**Finding the thickness of a film with (11-20) faces that gives HfWN2 (P-6m2) a chosen density of states near the Fermi level**

The aim is to find the thickness of a film with (11-20) faces at which HfWN2 (P-6m2) has a density of states near the Fermi level of 0.529 states/eV per atom, to within 0.020 states/eV per atom. Each trial setting is calculated with r2SCAN using the unnamed code. The crystal structures used here had been relaxed beforehand with PBE. Runs are available at 4.4, 5.9, 7.4 and 8.8 Å and at no other settings.

The search opens with a run at 8.8 Å, which gives 0.465 states/eV per atom. With the starting setting at the edge of what is available and its result below the target, the search can only proceed in one direction. It moves to 5.9 Å, where the calculation returns 0.670 states/eV per atom. Between 5.9 Å and 8.8 Å the result crosses the target, so the next run is at 7.4 Å. It gives 0.542 states/eV per atom. The result is close enough to the target of 0.529 states/eV per atom, and no further runs are needed.